This search looks for a mean nearest-neighbour distance of 2.66 Å, within 0.04 Å, among 12 crystals of space group C2/m, calculating one candidate at a time with optB88-vdW in SIESTA. For guidance, the mean atomic mass of each candidate is given here.

```
candidate	mean atomic mass (u)
TiSiSn2O8	37
CaC2	21
LiBiCl4	60
TaNb4As5	93
ZrSnN2Cl2	51
ZrTi3O8	30
TaNb4N5	62
Hf3Nb3C2N4	75
MnBiS3	72
Na6ZnSb2	50
TaNb4P5	71
MnBiTe3	129
```

Within crystals of space group C2/m, earlier results indicate that the mean nearest-neighbour distance is mostly larger where the mean atomic mass is higher. This guides which candidate comes next.

For Hf3Nb3C2N4, the first candidate, the mean nearest-neighbour distance comes out as 2.24 Å. Too low, so the search moves to a higher mean atomic mass and takes TaNb4As5 (93 u), which yields 2.64 Å. That matches the target of 2.66 Å, so this is the crystal sought. The search ends after two runs.